# Tuning the density of WO3 (P4/ncc) through the strain along [110] under uniaxial stress

For WO3 (P4/ncc), we search for the strain along [110] under uniaxial stress that gives a density of 6.926 g/cm³, within 0.030 g/cm³, using AM05 as implemented in SIESTA 5.4.2. We compute this quantity only at -3, -1.5, 0, +1.5 and +3 %.

We start at -1.5 % and obtain 7.218 g/cm³.
So far the value is too high. The known trend that stretching a crystal usually lowers its density points toward 0 %, and the run there produces 7.074 g/cm³.
The straight line through the two most recent points crosses the target at roughly +1.5 %. Running at +1.5 %, as close as the settings allow, gives 6.921 g/cm³.
This run satisfies the tolerance and completes the search.

We summarize all of these runs below, in the order in which they were made.

\begin{tabular}{lr}
\hline
strain (\%) & density (g/cm³) \\
\hline
-1.5 & 7.218 \\
0 & 7.074 \\
1.5 & 6.921 \\
\hline
\end{tabular}